# The transverse strain of HgRu2Si (P4/mmm) as a function of strain along [110] under uniaxial stress

Calculations with PET-MAD-S 1.6 in UPET serve to find the strain along [110] under uniaxial stress that brings the transverse strain of HgRu2Si (P4/mmm) to −0.377 %, to within 0.080 %. Calculations are available only at -2.4, -1.2, +1.2 and +2.4 %, so the answer must be chosen from these settings.

The search begins at −2.4 % with a value of 0.911 %. The value so far is too high. Since a crystal that is stretched in one direction usually shrinks across it, the next run uses +1.2 %, which gives −0.402 %. With this result inside the tolerance, the search stops.